### Which pressure yields the wanted mean nearest-neighbour distance for ZrSi2PbO8 (Pmmm)

At what pressure does ZrSi2PbO8 (Pmmm) have a mean nearest-neighbour distance of 1.891 Å, within 0.001 Å? PET-MAD-S 1.6 runs in UPET 0.3.1 are used to find out. Runs are possible only at 0, 2.5, 5, 7.5 and 10 GPa.

A first calculation at 10 GPa returns 1.874 Å. Current value: too low. It is known that pressure usually brings the atoms closer together. Accordingly, 5 GPa comes next and gives 1.885 Å.

Drawing a straight line through the last two results puts the target at about 2.3 GPa. The run at 2.5 GPa, the nearest setting, gives 1.891 Å. Close enough to 1.891 Å. The search stops after three runs.